# Share of As replaced by P needed for a given lattice parameter a in K5AuAs2 (P6_3/mmc)

The aim is to find the share of As replaced by P at which K5AuAs2 (P6_3/mmc) has a lattice parameter a of 5.6417 Å, within 0.0040 Å. Method: PBEsol in GPAW. Calculations can be done at 0, 25, 50, 75 and 100 % and at no other setting.

A run at 25 % yields 5.6627 Å. The value is above the target. With one run the direction is unknown, so a second run follows at 75 %. It gives 5.6188 Å. A straight line through the two latest runs points to about 49 %. The run at 50 %, closest to it, gives 5.6404 Å. This is within the tolerance of the target, so the search ends.

The table gives every run from this text in the order it was made.

| share replaced (%) | a (Å) |
|---|---|
| 25 | 5.6627 |
| 75 | 5.6188 |
| 50 | 5.6404 |